Among 10 crystals that contain phosphorus, I'm looking for one whose shear modulus comes to 23 GPa, within 1 GPa. Method: PET-OMAD-S in UPET, one candidate per run. We already have the mean nearest-neighbour distance for all candidates from earlier calculations:

| candidate | structure | mean nearest-neighbour distance (Å) |
|---|---|---|
| Ga4SbPN2 | I-42m | 2.1498 |
| Ta2Nb4AsP5 | Imm2 | 2.5212 |
| AlGaSbP | Cm | 2.4325 |
| Zn2GeSnP4 | I-4 | 2.3668 |
| AlInP2 | R3m | 2.4085 |
| Ga7BP8 | Pm | 2.2274 |
| Al3BAs2P2 | P3m1 | 2.2486 |
| Al2Ga3As4P | Cm | 2.4167 |
| Ga3In3Sb5P | Cm | 2.5986 |
| AlIn5As3P3 | Cm | 2.5031 |

For crystals that contain phosphorus, previous results show the shear modulus is mostly lower where the mean nearest-neighbour distance is larger. We use this to pick the next candidate.

1. Al2Ga3As4P goes first and comes out at 37 GPa.
2. Too high. Going to a larger mean nearest-neighbour distance, I picked Ta2Nb4AsP5 (2.5212 Å), which gives 95 GPa.
3. With Ta2Nb4AsP5, the result moved off target despite its mean nearest-neighbour distance. The search goes on. Since the result is too high, we choose a crystal with a larger mean nearest-neighbour distance. This is Ga3In3Sb5P, at 2.5986 Å. Its result is 23 GPa.

So this crystal is the one, and no further candidates need checking.